This brief looks for the biaxial strain in its plane at which Tl2ICl (single layer) has a film height of 3.27 Å, to within 0.01 Å. The calculations use PBE and are run with VASP. For reference, the available settings are 0, +1.5, +3 and +6 %, and no others.

At 0 %, the first calculation yields 3.29 Å. A value above the target at the outermost setting leaves settings on one side only. The next, +1.5 %, yields 3.27 Å. With this, the target of 3.27 Å is reached within the tolerance, and no further runs are needed.